A target electron affinity among films with (11-20) faces

Which of 12 films with (11-20) faces has an electron affinity of 3.93 eV, within 0.07 eV? We calculated the electron affinity for one candidate at a time with r2SCAN in VASP. Earlier calculations give the band gap of each candidate:

```json
[
  {"candidate": "Ga4SbAsP2(11-20)", "crystal structure": "R3m", "film": "10.2 Å", "band gap (eV)": 0.88},
  {"candidate": "ZnPbS2(11-20)", "crystal structure": "R3m", "film": "5.8 Å", "band gap (eV)": 2.06},
  {"candidate": "Si3Ge2Sn(11-20)", "crystal structure": "P3m1", "film": "6.0 Å, H-capped", "band gap (eV)": 1.72},
  {"candidate": "ZnCd4Te4Se(11-20)", "crystal structure": "R3m", "film": "8.9 Å", "band gap (eV)": 1.81},
  {"candidate": "Cd3SeS2(11-20)", "crystal structure": "P-3m1", "film": "7.7 Å", "band gap (eV)": 0.59},
  {"candidate": "GaInSb2(11-20)", "crystal structure": "R3m", "film": "6.7 Å", "band gap (eV)": 0.30},
  {"candidate": "Ti2Pt2SiGe(11-20)", "crystal structure": "R3m", "film": "8.3 Å", "band gap (eV)": 0.16},
  {"candidate": "KLuS2(11-20)", "crystal structure": "R-3m", "film": "6.0 Å", "band gap (eV)": 2.31},
  {"candidate": "SrGeTeO6(11-20)", "crystal structure": "P312", "film": "7.6 Å", "band gap (eV)": 2.13},
  {"candidate": "MgS2(11-20)", "crystal structure": "R-3m", "film": "21.9 Å", "band gap (eV)": 1.41},
  {"candidate": "MgHgTe2(11-20)", "crystal structure": "R3m", "film": "9.2 Å", "band gap (eV)": 1.64},
  {"candidate": "Mg2Zn2SeS3(11-20)", "crystal structure": "P3m1", "film": "5.9 Å", "band gap (eV)": 3.18}
]
```

For films with (11-20) faces, earlier results show that a larger band gap mostly goes with a smaller electron affinity. The choice of candidate follows this.

First up is Ga4SbAsP2(11-20): its electron affinity comes out at 4.17 eV. That is too high, so next is a crystal with a larger band gap: MgHgTe2(11-20), at 1.64 eV. It gives 3.97 eV. This meets the target of 3.93 eV, so it is the crystal in question.